**Search over strain along [0001] under uniaxial stress for a set density in TiSnPb2O6 (R3m)**

PET-OMat-S calculations in UPET are used to find the strain along [0001] under uniaxial stress that gives TiSnPb2O6 (R3m) a density of 8.389 g/cm³. A result within 0.008 g/cm³ counts as a match. The settings that can be computed are -1.6, -0.8, 0, +0.8 and +1.6 %.

The search starts at 0 %. The result there is 8.309 g/cm³. A value that is too low calls for a change of setting. It is known that stretching a crystal usually lowers its density. This points to -1.6 %. With -1.6 %, the value is 8.391 g/cm³. That is within the allowed distance from 8.389 g/cm³. The search is complete.